## Pressure needed to reach a target volume per atom for AuSn (NiAs type)

Goal: find the pressure at which AuSn (NiAs type) has a volume per atom of 22.71 Å³ within 0.03 Å³, using PBE+D3(BJ) calculations in CP2K. At settings other than 0, 0.5, 1, 1.5 and 2 GPa, no runs can be done.

At 0 GPa, the first run gives 23.11 Å³.
The value so far is too high. Since pressure lowers the volume per atom, the next run moves to 0.5 GPa, which gives 22.98 Å³.
By a linear estimate, the target lies at about 1.54 GPa. Running at the nearest setting, 1.5 GPa, yields 22.72 Å³.
The target of 22.71 Å³ is met within the tolerance, and the search is complete after three runs.